Sought is the crystal among 12 crystals of the WC type with a minimum optical phonon frequency of 527 cm⁻¹, within 20 cm⁻¹. The minimum optical phonon frequency is calculated one candidate at a time with PBEsol in VASP.

The table below lists the mean nearest-neighbour distance of every candidate, as obtained in earlier calculations.

| candidate | mean nearest-neighbour distance (Å) |
|---|---|
| AuPt | 2.783 |
| YNb | 3.149 |
| VC | 2.094 |
| CdPb | 3.290 |
| NbAs | 2.616 |
| CuRu | 2.607 |
| InP | 2.767 |
| ZrSe | 2.721 |
| MoGe | 2.558 |
| ZrS | 2.612 |
| CrN | 2.001 |
| NbP | 2.523 |

Earlier results for crystals of the WC type show that those with a larger mean nearest-neighbour distance mostly have a lower minimum optical phonon frequency. This is used to guide the choice of candidates. The first candidate is AuPt, with a minimum optical phonon frequency of 39 cm⁻¹. Too low. A smaller mean nearest-neighbour distance is chosen next, that of CrN (2.001 Å), which yields 597 cm⁻¹. A linear estimate from the last two results places the target near a mean nearest-neighbour distance of 2.099 Å. The closest remaining candidate, VC at 2.094 Å, yields 515 cm⁻¹. The search among the crystals ends here, since this one fulfils the condition.